This section follows a search through 11 films that contain mercury for an electron affinity of 4.1 eV, with a tolerance of 0.1 eV, where each candidate was calculated in turn with HSE06 in the unnamed plane-wave code. The crystal structures used here had been relaxed beforehand with PBEsol. Known from earlier work, the band gap of each candidate appears in the table below.

| candidate | crystal structure | film | band gap (eV) |
|---|---|---|---|
| Cd3HgGe4N8(010) | – | 14 Å, Hg at the surface | 2.088 |
| Ga2HgSe2(010) | C2/m | 7.5 Å | 1.011 |
| Hg5Ge3Sn2S5(11-20) | – | 9 Å, Sn at the surface | 0.876 |
| Zn4HgTe2Se3(11-20) | R3m | 8.3 Å | 2.225 |
| Hg3SeS2(010) | Cm | 19.0 Å | 0.809 |
| CdHgTeS(11-20) | R3m | 6.5 Å | 1.792 |
| ZnHgSeS(11-20) | P3m1 | 10.1 Å | 1.934 |
| ZnHgTeSe(11-20) | R3m | 4.3 Å | 2.412 |
| Hg2TeSe(11-20) | P3m1 | 4.5 Å | 2.232 |
| Hg5Ge3Pb2S5(11-20) | – | 9 Å, Pb at the surface | 0.888 |
| Hg5Si2Ge3S5(11-20) | – | 9 Å, Si at the surface | 0.872 |

For films that contain mercury, previous results indicate that the electron affinity is mostly smaller when the band gap is larger, and the search made use of this.

The search begins with Hg5Si2Ge3S5(11-20), which gives an electron affinity of 4.6 eV. The value is too high, which points to a crystal with a larger band gap, and CdHgTeS(11-20), whose band gap is 1.792 eV, yields 4.0 eV. This crystal meets the target within the tolerance and ends the search.